## Finding the share of Ta replaced by Nb that gives Ta2O5 (Pbam) a target band gap

The goal is a band gap of 2.46 eV, within 0.02 eV, for Ta2O5 (Pbam), and the setting we vary is the share of Ta replaced by Nb. All runs use PBEsol in SIESTA 5.4.2. Structure relaxation was done separately with LDA before the calculations shown here. The calculations can only be carried out at 0, 25, 50, 75 and 100 %, so the answer has to come from among these settings.

The first run, at 25 %, gives 2.76 eV. Since the value is too high and one point alone gives no direction, we try 50 % next, which yields 2.64 eV. The change was in the right direction but not large enough, so the next run at 75 % goes further and gives 2.53 eV. Fitting a straight line through the two most recent results gives about 91 %, and the nearest setting, 100 %, yields 2.45 eV. The result is within the tolerance, which completes the search after four runs.

Below, each run mentioned in the text appears once, in the same order as it was made.

```
share replaced (%)  band gap (eV)
25                           2.76
50                           2.64
75                           2.53
100                          2.45
```